At what pressure does the volume per atom of Al2B2SbN3 (Amm2) come to 13.20 Å³ (within 0.06 Å³)? To find out, we ran PBEsol calculations in VASP 6.6.1. Runs can only be done at the following settings: 0, 2, 4, 6 and 8 GPa.

At 8 GPa, the first calculation gives 12.90 Å³. So far the result is too low. The physics helps here: pressure lowers the volume per atom. Following that, we go to 4 GPa, which gives 13.48 Å³. A linear estimate based on the last two runs lands at about 5.9 GPa. The run at the nearest setting, 6 GPa, gives 13.18 Å³. The target of 13.20 Å³ is met within the tolerance, and the search ends here.